Searching among crystals of space group R3m for a crystal with a given density

Here I look among 15 crystals of space group R3m for one with a density of 4.116 g/cm³ within 0.200 g/cm³, calculating each candidate in turn with PBE in GPAW 26.7.0. The mean atomic mass of each candidate is already known and listed below.

| candidate | mean atomic mass (u) |
|---|---|
| CsLiBrCl | 64 |
| LiGaSe2 | 59 |
| InBP2 | 47 |
| GePb2C | 125 |
| In2SbAs | 107 |
| MgPbSe2 | 97 |
| Al2AsN | 36 |
| Sn4Te3S5 | 85 |
| NbGe2B | 62 |
| ZrHfC | 94 |
| CaTiO3 | 27 |
| Al2AsP | 40 |
| ZrNbPb2O6 | 69 |
| Li2AlGaGe2 | 43 |
| NaScTeS | 57 |

Among crystals of space group R3m, a higher mean atomic mass has mostly gone with a higher density in earlier results, and this guides my choice. I begin with NbGe2B and get a density of 6.639 g/cm³. The result is above the target. Next I try CaTiO3, whose mean atomic mass is lower (27 u), and obtain 3.778 g/cm³. A linear estimate from the last two results gives a mean atomic mass of about 31 u. The closest remaining candidate is Al2AsN (36 u), which yields 3.625 g/cm³. The value for Al2AsN moved the wrong way. The mean atomic mass is clearly not the only thing that counts, and I continue. To bring the value up I need a higher mean atomic mass, so I calculate Al2AsP (40 u) and find 2.987 g/cm³. This is against the rule of thumb: Al2AsP lies further from the target. Other factors besides the mean atomic mass matter, so I keep searching. To bring the value up I need a higher mean atomic mass, so I calculate NaScTeS (57 u) and find 3.863 g/cm³. The result is below the target. Next I try LiGaSe2, whose mean atomic mass is higher (59 u), and obtain 4.026 g/cm³. The result for LiGaSe2, 4.026 g/cm³, reaches the target of 4.116 g/cm³ after six runs in total.